### Searching crystals of space group Pm that contain germanium for a chosen bulk modulus

This search runs through 11 crystals of space group Pm that contain germanium, one MACE-MPA-0 calculation in MACE 0.3.16 at a time, until a bulk modulus of 141 GPa, within 5 GPa, turns up. The following table collects the formation energy of each candidate, as known from earlier calculations.

```
candidate      formation energy (eV/atom)
Ni4Si3Ge                          −0.4573
Ni2PtRuSi2Ge2                     −0.4355
ZrTa2NbSi3Ge                      −0.3626
SiGe5Sb8                           0.2746
BaZrAl4SiGe3                      −0.2286
HfCoSiGe                          −0.3814
CoRu3Si2Ge2                       −0.3974
NiPd2RuGe4                        −0.3464
HfSi2GeO8                         −2.6639
Pd3RuSi2Ge2                       −0.4934
CoNi2AuGe4                        −0.1638
```

The search draws on a trend in earlier results for crystals of space group Pm that contain germanium. Those with a higher formation energy mostly show a lower bulk modulus.

We begin with HfCoSiGe, which gives 102 GPa. Since the value lies below the target, we choose Pd3RuSi2Ge2 for its lower formation energy, −0.4934 eV/atom. Its result is 138 GPa. The result meets the target of 141 GPa, so this crystal is the answer.